Target: a band gap of 1.39 eV, within 0.05 eV, among 9 crystals of space group Cm. Each candidate is calculated separately with PBEsol in VASP 6.6.1.

For each candidate, the formation energy from earlier calculations is as follows.

```
candidate,formation energy (eV/atom)
Al3AsPN,-0.5355
ScBiO3,-2.3632
GaIn4BN6,-0.2223
Zn5CdSe3S3,-0.6986
MnCoB,-0.3716
GaCdCuS3,-0.5802
Zn3Cd4Te6Se,-0.4057
Al4SbAs2P,-0.3517
Mn2CdPtSb2,0.1175
```

The selection uses a trend seen in earlier results for crystals of space group Cm: a higher formation energy mostly comes with a smaller band gap. First, Mn2CdPtSb2 is calculated, giving 0.00 eV. The value is below the target. The next candidate, Zn5CdSe3S3, has a lower formation energy (−0.6986 eV/atom) and gives 1.37 eV. With a deviation from 1.39 eV inside the tolerance, this crystal is the one sought.